This section searches 14 crystals that contain sodium for one with a band gap of 4.06 eV. A deviation of 0.20 eV is allowed. Each candidate is calculated separately with MS2 in GPAW. These calculations start from structures that had already been relaxed with r2SCAN.

For all candidates, the mean atomic mass is already available. The following table lists it.

| candidate | structure | mean atomic mass (u) |
|---|---|---|
| Na3ScI4F2 | I4/mmm | 66 |
| NaCNO | R3m | 16 |
| NaZnF3 | Pnma | 29 |
| NaBi2 | cubic Laves | 147 |
| Na3ScCl4F2 | I4/mmm | 29 |
| NaLiMg2F6 | Amm2 | 19 |
| NaLaZr2O6 | Amm2 | 44 |
| NaIn2AgSe4 | I-4 | 85 |
| Na2SrGeS4 | I-42m | 42 |
| Na3P | P6_3/mmc | 25 |
| CsNa2ScF6 | I4/m | 34 |
| NaLaHf2O6 | I-42m | 61 |
| NaHfNbPbO6 | F-43m | 60 |
| NaTaN2 | R-3m | 58 |

We use a trend to guide the search. For crystals that contain sodium, earlier results link a higher mean atomic mass to a smaller band gap in most cases.

1. I started with NaLiMg2F6. The calculation gives 7.63 eV.
2. The last result is above the target. So I looked for a higher mean atomic mass. NaIn2AgSe4 has a mean atomic mass of 85 u and gives 1.00 eV.
3. From the last two results, a straight line points to a mean atomic mass near 55 u. Among those left, NaTaN2 has the closest value, 58 u. The calculation gives 1.47 eV.
4. Since the value is too low, the search moves to a lower mean atomic mass. The next candidate is NaZnF3, with 29 u. It gives 3.99 eV.

The result lies within the tolerance. This crystal is the answer, found after four runs.